**The mean nearest-neighbour distance of ZrHfAl4C5 (R3m) as a function of biaxial strain in the (0001) plane**

We searched for the biaxial strain in the (0001) plane that brought the mean nearest-neighbour distance of ZrHfAl4C5 (R3m) to 2.0600 Å, to within 0.0020 Å, using r2SCAN calculations in VASP 6.6.1. Only a fixed set of settings was available for the simulations: -3, -2, -1 and 0 %.

The first run, at 0 %, gave 2.0821 Å. The value so far was too high. Since stretching a crystal usually moves its atoms apart, the next run used -2 %, which gave 2.0598 Å. This matched 2.0600 Å closely enough, and the search was complete.